### Matching a wanted longitudinal speed of sound within crystals that contain magnesium

The goal is a longitudinal speed of sound of 4.6 km/s, with a tolerance of 0.2 km/s. We go through 11 crystals that contain magnesium one at a time and calculate the longitudinal speed of sound with PBEsol in VASP. Earlier calculations provide the following values of the mean nearest-neighbour distance for the candidates.

| candidate | structure | mean nearest-neighbour distance (Å) |
|---|---|---|
| Mg2SiO4 | spinel | 1.7847 |
| MgIn4CdO8 | F-43m | 2.1337 |
| MgZn3O4 | Cm | 1.9692 |
| MgSnPbSe3 | P3m1 | 2.8817 |
| LuMg3Sc2 | P-3m1 | 3.0989 |
| MgHg4S5 | I-4m2 | 2.5187 |
| CaMg3O4 | Pm-3m | 2.1997 |
| K4Mg4Sb3As | I4mm | 3.0484 |
| MgZnAl2Ga2O8 | Imm2 | 1.9379 |
| Mg2Pd | antifluorite | 2.7060 |
| Ca3MgO4 | Pm-3m | 2.3358 |

The choice follows a trend in earlier results for crystals that contain magnesium: where the mean nearest-neighbour distance is larger, the longitudinal speed of sound is mostly lower.

We start with MgZnAl2Ga2O8, which gives 8.0 km/s.

Too high, so we turn to Mg2Pd, whose mean nearest-neighbour distance of 2.7060 Å is larger. It gives 4.6 km/s.

That identifies the crystal in question, which ends the search after two runs.